**Screening crystals of space group I4/mmm by density**

Looking among 9 crystals of space group I4/mmm for a density of 7.2 g/cm³ within 0.2 g/cm³. Density is calculated for one candidate at a time, with PBE in VASP 6.6.1. Mean atomic mass, already known, for each candidate:

| candidate | mean atomic mass (u) |
|---|---|
| CdCu2 | 80 |
| TiGa3 | 64 |
| ZrTa2 | 151 |
| Al2Pd3 | 75 |
| K3Na2Br5 | 56 |
| Tb2BiO2 | 112 |
| La4Ni3O8 | 57 |
| CaNi2Si2 | 43 |
| Al10CuPt4 | 74 |

In earlier results for crystals of space group I4/mmm, the density is mostly higher when the mean atomic mass is higher. This is used to pick candidates.

1. Run 1 is La4Ni3O8, with density at 6.9 g/cm³.
2. That is too low, so the next candidate has a higher mean atomic mass: TiGa3, with 64 u. It gives 6.7 g/cm³.
3. The result for TiGa3 goes the wrong way. Mean atomic mass does not decide everything. Search goes on. As the result falls short of the target, we turned to Al10CuPt4, whose mean atomic mass is higher (74 u). The calculated value is 7.1 g/cm³.

That meets the target. The search ends with this crystal after three runs.